# Which biaxial strain in the (0001) plane gives GaIn3Te2Se2 (P3m1) the required mean nearest-neighbour distance

The task is to find the biaxial strain in the (0001) plane at which the mean nearest-neighbour distance of GaIn3Te2Se2 (P3m1) reaches 2.6730 Å, within 0.0010 Å. r2SCAN+rVV10 calculations in the unnamed plane-wave code provide the answer. The available runs cover -3.6, -2.4, -1.2 and 0 % and no settings in between.

The first run, at 0 %, gives 2.6825 Å. The current result is too high, and stretching a crystal usually moves its atoms apart. The search therefore tries −1.2 % next and obtains 2.6727 Å. That meets the target of 2.6730 Å within the tolerance, and the search stops.